**Adjusting biaxial strain in the (001) plane to reach a target mean nearest-neighbour distance for CoGe2 (rutile)**

Search over biaxial strain in the (001) plane for CoGe2 (rutile): the mean nearest-neighbour distance should come to 2.253 Å within 0.002 Å. Calculations: HSEsol+SOC, the unnamed code. The available settings are 0, +1, +2 and +3 %, and no runs can be made at other values.

At +3 % the calculation gives 2.296 Å. Current value: too high. It is known that stretching a crystal usually moves its atoms apart. This points to +1 % as the next setting, and it gives 2.266 Å. The last two points put the target near +0.1 % on a straight line. Run at 0 %, the nearest available, gives 2.252 Å. This meets the target within the tolerance, and no further runs are needed.